## Finding the strain along [0001] under uniaxial stress that gives CdS (wurtzite) a chosen volume per atom

Suppose we want the volume per atom of CdS (wurtzite) to be 24.964 Å³, within 0.010 Å³. At which strain along [0001] under uniaxial stress does this happen? We find out through calculations with r2SCAN+D3(BJ), run in GPAW. Only 0, +1, +2 and +3 % are available as settings for the runs, and any answer must be chosen from among them.

Our first calculation, at +3 %, yields 25.210 Å³. Since the result so far is too high and since stretching a crystal usually gives it more volume, the sensible next step is +1 %. Running it gives 25.051 Å³. The last two runs define a straight line that crosses the target at around −0.1 %. At 0 %, the closest setting to that, the result is 24.970 Å³. That result is close enough to the target, 24.964 Å³, and the search ends after three runs.